### Screening crystals that contain nickel by maximum zone-centre phonon frequency without LO shift

The question here is which of 8 crystals that contain nickel has a maximum zone-centre phonon frequency without LO shift of 301.35 cm⁻¹, within 6.00 cm⁻¹. We calculate the maximum zone-centre phonon frequency without LO shift one candidate at a time, with LDA in SIESTA 5.4.2. From earlier calculations, the mean nearest-neighbour distance of every candidate is already known:

```
candidate,structure,mean nearest-neighbour distance (Å)
NiTe2,CdI2 type,2.5640
NiCu7,C2/m,2.4650
FeNi,P4/mmm,2.4246
ScNiP,half-Heusler,2.4101
Al4NiRhMo2,R-3m,2.5483
In2Ni,I4/mcm,2.6719
NiPtTe2,R3m,2.5324
Na2NiO2,Immm,2.0267
```

The search draws on a trend seen in earlier results for crystals that contain nickel: a larger mean nearest-neighbour distance mostly comes with a lower maximum zone-centre phonon frequency without LO shift.

Our first calculation is for ScNiP, with a result of 328.19 cm⁻¹.

We need to come down, so we try FeNi, whose mean nearest-neighbour distance of 2.4246 Å is larger. The calculation gives 313.71 cm⁻¹.

Too high, so we pick a candidate with a larger mean nearest-neighbour distance. NiPtTe2 has 2.5324 Å and gives 240.72 cm⁻¹.

Going by a straight line through the last two points, the target should sit at a mean nearest-neighbour distance of about 2.4429 Å. The best match still available is NiCu7, with 2.4650 Å. Its result is 297.26 cm⁻¹.

This is the crystal we were looking for, and the search ends here.